Search for the pressure that gives HfTi7Si7Ge (Pm) a target volume per atom

At which pressure does HfTi7Si7Ge (Pm) have a volume per atom of 14.77 Å³? A deviation of up to 0.03 Å³ is accepted. The search uses PBEsol calculations run in GPAW. The set of accessible settings is limited to 0, 1.5, 3 and 4.5 GPa.

The first setting is 0 GPa. It yields 14.98 Å³. The current value is too high. It is known that pressure lowers the volume per atom. The next setting is chosen on that basis. The run uses 3 GPa. It gives 14.71 Å³. The target lies between the results at 0 GPa and 3 GPa. The next run is at 1.5 GPa, between the two. It gives 14.84 Å³. Between 1.5 GPa and 3 GPa there is no further setting. Their results enclose the target of 14.77 Å³. Each result is outside the tolerance. The nearest is 3 GPa. It gives 14.71 Å³. The target would be reached at about 2.3 GPa on a straight line.